### Which biaxial strain in the (010) plane gives NbWMo2Se8 (Imm2) the in-plane stress we want

What biaxial strain in the (010) plane puts the in-plane stress of NbWMo2Se8 (Imm2) at -3.61 GPa? Within 0.30 GPa is good enough. We try settings one by one with PBE+D3(BJ) in VASP. Runs are possible at -1.5, -0.75, +0.75 and +1.5 %. That's the full list.

At -0.75 %, the result is -1.69 GPa. That's our starting point. Our value is too high. Because more stretching needs more tensile stress, the next step is -1.5 %. It gives -3.48 GPa. Close enough to -3.61 GPa. We can stop.